### Finding the strain along [001] under uniaxial stress that gives LaMg (CsCl type) a set phonon-limited resistivity at 300 K

Find, with r2SCAN in the unnamed plane-wave code, the strain along [001] under uniaxial stress that gives LaMg (CsCl type) a phonon-limited resistivity at 300 K of 61.11 μΩ cm within 0.01 μΩ cm. The calculations can be run at -2, -1, 0, +1 and +2 % and at no other setting.

The first run, at 0 %, gives 61.08 μΩ cm.
Too low, but which way to go is not yet known. At -2 %: 59.82 μΩ cm.
Wrong direction, so the next run goes to the other side, at +2 %: 61.66 μΩ cm.
The last two runs, joined by a straight line, point to about +0.8 %. At +1 %, the closest available, the result is 61.11 μΩ cm.
This matches 61.11 μΩ cm within the tolerance. The search ends after four runs.

In order, the runs were as follows.

<table>
<tr><th>strain (%)</th><th>resistivity from phonons at 300 K (μΩ cm)</th></tr>
<tr><td>0</td><td>61.08</td></tr>
<tr><td>-2</td><td>59.82</td></tr>
<tr><td>2</td><td>61.66</td></tr>
<tr><td>1</td><td>61.11</td></tr>
</table>